The question addressed is which pressure gives MgAuSn (half-Heusler) a volume per atom of 22.070 Å³ to within 0.080 Å³. The answer comes from a series of PBE calculations in VASP. No runs can be made between the listed settings, which are 0, 1.5, 3, 4.5 and 6 GPa.

A first calculation at 4.5 GPa yields 21.718 Å³. The value obtained so far is too low. Because pressure lowers the volume per atom, the search moves to 1.5 GPa, which gives 22.518 Å³. The linear estimate from the last two runs is about 3.2 GPa. Taking the nearest available setting, 3 GPa, the calculation gives 22.097 Å³. This meets the target within the allowed tolerance, and the search ends with three runs in total.